We look for the crystal among 9 crystals of space group Cm whose mean nearest-neighbour distance is 2.8967 Å, within 0.0400 Å, and calculate the mean nearest-neighbour distance of one candidate at a time with PET-OMAD-S in UPET 0.3.1.

The following table gives the known mean atomic mass of all candidates.

```
candidate    mean atomic mass (u)
Sr4IBr7                     86.39
Al4SbAs3                    56.81
SiGeSn                      73.14
B4P3N                       18.77
In2Ag2Sb                   113.43
Al5BP6                      27.63
Sc2Sb2Te5Se                105.04
Zn3SeS2                     56.54
B4As3P                      37.37
```

Earlier results for crystals of space group Cm show that those with a higher mean atomic mass mostly have a larger mean nearest-neighbour distance, and this guides the choice of the next candidate.

First in line is Zn3SeS2, with a calculated mean nearest-neighbour distance of 2.3359 Å.

The value lies below the target, and Sc2Sb2Te5Se, with a higher mean atomic mass of 105.04 u, comes next. The calculation yields 2.8434 Å.

From the last two results, a linear estimate places the target at a mean atomic mass of about 110.13 u. We choose In2Ag2Sb, whose mean atomic mass of 113.43 u is nearest, and obtain 2.9101 Å.

With this result, the search has found the crystal it looks for.